Among 11 single layers that contain chlorine, we look for one whose ionisation energy is 8.44 eV, give or take 0.06 eV, using LDA in GPAW 26.7.0 to calculate one candidate after another. All geometries had first been relaxed with PBE+D3(BJ), a different method from the one used here. Earlier calculations supply one number per candidate, the band gap:

```
candidate	band gap (eV)
TiCdCl6	1.92
TiNiCl6	1.04
AlAgCl4	3.04
BiClO	2.55
YCl3	4.73
MgZnCl4	4.33
LiGaCl4	3.10
MgCl2	5.82
CdHgCl4	2.69
ZrTiN2Cl2	1.13
AlGaCl6	3.74
```

Among single layers that contain chlorine, a larger band gap has mostly gone with a higher ionisation energy in earlier results, and the search uses this to pick candidates.

First up is CdHgCl4, which gives 7.82 eV. Since the result is too low, the search turns to AlGaCl6, whose band gap is larger at 3.74 eV. Its result is 8.09 eV. A straight line through the last two results puts the target at a band gap of about 5.10 eV. Of the crystals left, YCl3 comes nearest, at 4.73 eV, and gives 8.43 eV. That matches the target of 8.44 eV within the tolerance, so the search ends with this crystal.